Search for a target maximum zone-centre phonon frequency without LO shift in a set of crystals that contain platinum

The aim is to find, among 9 crystals that contain platinum, a crystal whose maximum zone-centre phonon frequency without LO shift is 247.4 cm⁻¹ to within 10.0 cm⁻¹. Candidates are calculated one after another using PET-OMat-S in UPET. The mean nearest-neighbour distance of each candidate is known from earlier calculations and is listed below.

```
candidate	structure	mean nearest-neighbour distance (Å)
Co2NiPt3	Cmmm	2.629
Co2NiPtAs2	P-62m	2.368
NiPtGe	Pm	2.405
Co5PtSi3	Amm2	2.270
CoPdPt	P3m1	2.617
Co3Pt2Si10	R-3m	2.340
YPt4B	P6/mmm	2.448
Pd4Pt2Si3	Amm2	2.456
Ni2PdPt	I-4m2	2.634
```

The selection is guided by a trend seen in earlier results for crystals that contain platinum: those with a larger mean nearest-neighbour distance tend to have a lower maximum zone-centre phonon frequency without LO shift.

The first result, for Pd4Pt2Si3, is 380.2 cm⁻¹. Being too high, the last result points to a larger mean nearest-neighbour distance. Co2NiPt3, with 2.629 Å, is calculated next and gives 224.0 cm⁻¹. Drawing a straight line through the last two points gives a mean nearest-neighbour distance of approximately 2.603 Å. Among the candidates not yet calculated, CoPdPt (2.617 Å) is nearest, and it gives 241.8 cm⁻¹. This candidate satisfies the target within the tolerance, which completes the search after three runs.